Tuning the maximum zone-centre vibration frequency of KIn3 (Fm-3m) by share of In replaced by Ga

Calculations with PBEsol in GPAW 26.7.0 were used to determine the share of In replaced by Ga for which KIn3 (Fm-3m) reaches a maximum zone-centre vibration frequency of 170 cm⁻¹, within 2 cm⁻¹. Calculations are available only at 0, 33.3, 66.7 and 100 %, so the answer is limited to these settings.

The search began at 0 %, where the value is 163 cm⁻¹. With the first run at an extreme setting giving too low a value, there was only one way to go, and 33.3 % was run next, giving 171 cm⁻¹.

With this the target of 170 cm⁻¹ is met within the tolerance, and the search is complete. To reach exactly 170 cm⁻¹, the interpolated setting would be about 29.1 %.